The question here is which of 14 films with (110) faces has a surface energy of 2.01 J/m², within 0.10 J/m². I calculated the surface energy for one candidate at a time with PBE in VASP.

For each candidate, the mean nearest-neighbour distance was already available from earlier calculations. These values are as follows.

```json
[
  {"candidate": "FeCo2Ni2(110)", "crystal structure": "I4/mmm", "film": "5.3 Å", "mean nearest-neighbour distance (Å)": 2.44},
  {"candidate": "Nb3Mo4(110)", "crystal structure": "C2/m", "film": "9.2 Å", "mean nearest-neighbour distance (Å)": 2.63},
  {"candidate": "MnNi(110)", "crystal structure": "P4/mmm", "film": "8.2 Å", "mean nearest-neighbour distance (Å)": 2.48},
  {"candidate": "In3Sn2(110)", "crystal structure": "C2/m", "film": "13.8 Å", "mean nearest-neighbour distance (Å)": 3.08},
  {"candidate": "TlI(110)", "crystal structure": "rock salt", "film": "7.6 Å", "mean nearest-neighbour distance (Å)": 3.49},
  {"candidate": "CaAl2C2(110)", "crystal structure": "P2/m", "film": "5.0 Å", "mean nearest-neighbour distance (Å)": 2.05},
  {"candidate": "HfC(110)", "crystal structure": "rock salt", "film": "9.9 Å", "mean nearest-neighbour distance (Å)": 2.23},
  {"candidate": "CoNi3B2(110)", "crystal structure": "Fmm2", "film": "7.3 Å", "mean nearest-neighbour distance (Å)": 2.03},
  {"candidate": "HfN(110)", "crystal structure": "rock salt", "film": "4.8 Å", "mean nearest-neighbour distance (Å)": 2.21},
  {"candidate": "InNi2Sn(110)", "crystal structure": "Heusler", "film": "6.7 Å", "mean nearest-neighbour distance (Å)": 2.68},
  {"candidate": "TiZnNiCu(110)", "crystal structure": "P4mm", "film": "6.5 Å", "mean nearest-neighbour distance (Å)": 2.49},
  {"candidate": "FeCo2Pd(110)", "crystal structure": "P4mm", "film": "3.7 Å", "mean nearest-neighbour distance (Å)": 2.39},
  {"candidate": "CuPt3(110)", "crystal structure": "Pmmm", "film": "6.8 Å", "mean nearest-neighbour distance (Å)": 2.70},
  {"candidate": "KCl(110)", "crystal structure": "CsCl type", "film": "16.3 Å", "mean nearest-neighbour distance (Å)": 3.29}
]
```

In earlier results for films with (110) faces, those with a larger mean nearest-neighbour distance mostly had a lower surface energy. I relied on this when choosing the next candidate.

I began with HfN(110), which gave 2.77 J/m². This is too high, so I turned to a crystal with a larger mean nearest-neighbour distance: TiZnNiCu(110), whose mean nearest-neighbour distance is 2.49 Å. It gave 1.39 J/m². From the last two results, a linear estimate pointed to a mean nearest-neighbour distance of about 2.36 Å. Among the remaining candidates, FeCo2Pd(110) was closest, with 2.39 Å, and its result was 1.96 J/m². This crystal is the one that was sought, and the search ended after three runs.